Aim: find among 12 single layers one whose ionisation energy is 5.33 eV, within 0.10 eV. Candidates are run one by one with r2SCAN in GPAW.

The table below gives the band gap of every candidate, taken from earlier calculations.

```
candidate	band gap (eV)
Sb2Se3	1.016
ZrTiSn2S8	0.509
MgGeBr6	2.013
CaMg2Cl6	6.209
Zr2TeSe2S	0.399
HgGeBr6	1.788
As2Te3	0.621
Bi2S2O	2.288
Al3Se2S	2.304
BiSbI6	2.576
ZrPt2Se2S4	1.386
CaCl2	6.404
```

The choice is steered by earlier results for single layers, in which band gap and ionisation energy mostly rise together, a larger band gap going with a higher ionisation energy. The calculation for BiSbI6, the first candidate, gives 6.50 eV. Too high. Moving to a smaller band gap, we try As2Te3 (0.621 eV), which gives 4.83 eV. A straight line through the last two results puts the target at a band gap of about 1.206 eV. Of those left, ZrPt2Se2S4 (1.386 eV) is nearest, and it gives 6.20 eV. On a straight line through the last two results, the target would lie at a band gap of roughly 0.900 eV. Among the remaining candidates Sb2Se3 comes closest, with 1.016 eV. It gives 5.30 eV. This crystal is the one sought, and the search ends.